Finding the thickness of a film with (11-20) faces that gives Li3Sb (P6_3/mmc) a chosen minimum direct gap

At which thickness of a film with (11-20) faces does the minimum direct gap of Li3Sb (P6_3/mmc) reach 0.662 eV, within 0.009 eV? We answer this with PBE calculations in SIESTA 5.4.2. We take the crystal structures from relaxations carried out beforehand with LDA. The setting must come from the list 4.6, 6.8, 9.1 and 11.4 Å, as these are the only values at which a run is possible.

The first run, at 9.1 Å, gives 0.680 eV. The value exceeds the target, and one point alone gives no direction. We therefore run at 6.8 Å and find 0.863 eV. The step takes us further from the target, so we reverse direction and calculate at 11.4 Å. This gives 0.657 eV. That meets the target: at 11.4 Å the value is 0.657 eV, after three runs.